### Setting thickness of a film with (0001) faces to obtain a target band gap for ZnSnO3 (R-3)

For ZnSnO3 (R-3), the thickness of a film with (0001) faces was sought at which the band gap equalled 2.1 eV to within 0.1 eV. The runs used PBEsol in VASP. The set of settings at which runs could be made was restricted to 4.7, 9.4, 14 and 18.7 Å.

Starting at 18.7 Å, the calculated value was 1.7 eV. The first run sat at one end of the range of settings and fell short of the target. With settings left on one side only, 14 Å was chosen next. It gave 1.8 eV. Since the last step had not gone far enough, the next run went on to 4.7 Å. It gave 2.5 eV. The runs at 4.7 Å and 14 Å enclosed the target. A run at 9.4 Å, between them, gave 2.1 eV. This met the tolerance, and no further runs were needed. In total, four runs were made.